For ZnSnO3 (R3m), the biaxial strain in the (0001) plane is sought at which the density equals 6.266 g/cm³ within a tolerance of 0.006 g/cm³. The density is calculated with rev-vdW-DF2 using VASP 6.6.1. Calculations are available only at -1.2, 0, +1.2 and +2.4 %.

At −1.2 %, the starting point, the calculation gives 6.389 g/cm³. Because stretching a crystal usually lowers its density, a value that is too high points to 0 % as the next setting. This run gives 6.375 g/cm³. The direction of the last step was correct, but its size was not sufficient. A run further on, at +1.2 %, yields 6.324 g/cm³. A linear estimate from the last two runs places the target at about +2.6 %. The run is made at +2.4 %, the nearest available setting, and gives 6.264 g/cm³. The run at +2.4 %, giving 6.264 g/cm³, satisfies the target. The search is complete after four runs.

The runs described above are listed below in the order in which they were carried out.

| strain (%) | density (g/cm³) |
|---|---|
| −1.2 | 6.389 |
| 0 | 6.375 |
| 1.2 | 6.324 |
| 2.4 | 6.264 |